Candidate by candidate, PBE calculations in GPAW 26.7.0 test 13 crystals of space group R3m for a density within 0.2 g/cm³ of 6.6 g/cm³. The following table gives the known mean atomic mass of each candidate.

| candidate | mean atomic mass (u) |
|---|---|
| MgSnN2 | 42.76 |
| Pd5SnPb | 122.57 |
| SrTiNi2Sb2 | 82.73 |
| RbK3SeO4 | 38.41 |
| Y2ZnP2Br2 | 66.42 |
| ZrSiC2 | 35.83 |
| In2Au | 142.20 |
| HfTiC2 | 62.59 |
| NbSi2B | 39.97 |
| SnPbSeS | 109.24 |
| ZrNbSiB | 55.76 |
| CrCuAsBr | 67.59 |
| Al2Ga2Sb3As | 79.20 |

Earlier data on crystals of space group R3m suggest that the mean atomic mass and the density rise together: a higher mean atomic mass mostly comes with a higher density. The choice of candidates follows this. We begin with ZrSiC2, which gives 4.4 g/cm³. That is too low, so we pick a crystal with a higher mean atomic mass: CrCuAsBr, with 67.59 u. It gives 5.4 g/cm³. A linear estimate from the last two results points to a mean atomic mass near 105.70 u. The closest candidate left is SnPbSeS, at 109.24 u, which yields 6.6 g/cm³. That matches the target of 6.6 g/cm³, and the search ends after three runs.